### Ni3Ru5 (Pmm2): density against biaxial strain in the (001) plane

Aim: find the biaxial strain in the (001) plane at which Ni3Ru5 (Pmm2) has a density of 11.040 g/cm³, within 0.020 g/cm³, using PET-OMat-S in UPET 0.3.1. The only available settings are -3.6, -2.4, -1.2 and 0 %.

Starting at -3.6 % gives 11.515 g/cm³. The current result is too high. This points to -1.2 %, because stretching a crystal usually lowers its density, and the run at -1.2 % gives 11.209 g/cm³. A straight line through the last two runs reaches the target at about +0.1 %. The nearest available setting, 0 %, gives 11.047 g/cm³. The result is within tolerance, which ends the search after three runs.